One of 11 crystals of two elements is to be identified whose mean nearest-neighbour distance comes to 2.466 Å, within 0.040 Å. The candidates are calculated in turn with r2SCAN in VASP.

The mean atomic mass of each candidate is already known and is listed in the following table.

| candidate | structure | mean atomic mass (u) |
|---|---|---|
| WP2 | I4/mcm | 81.9 |
| Si5C3 | P3m1 | 22.1 |
| La3In | Cu3Au type | 132.9 |
| OsP2 | Immm | 84.1 |
| SnF3 | Fm-3m | 43.9 |
| HfS | WC type | 105.3 |
| NbRe2 | CdI2 type | 155.1 |
| AlRu7 | P-6m2 | 91.8 |
| Pd8Mo | I4/mmm | 105.3 |
| YCo5 | P6/mmm | 63.9 |
| LaPd3 | Cu3Au type | 114.5 |

The selection relies on a trend found earlier for crystals of two elements: a higher mean atomic mass mostly accompanies a larger mean nearest-neighbour distance.

For Pd8Mo, the first candidate, the calculation gives 2.702 Å. This is too high, so a crystal with a lower mean atomic mass is taken next: OsP2, with a mean atomic mass of 84.1 u. It gives 2.445 Å. Since this crystal matches the target of 2.466 Å, the search concludes with it.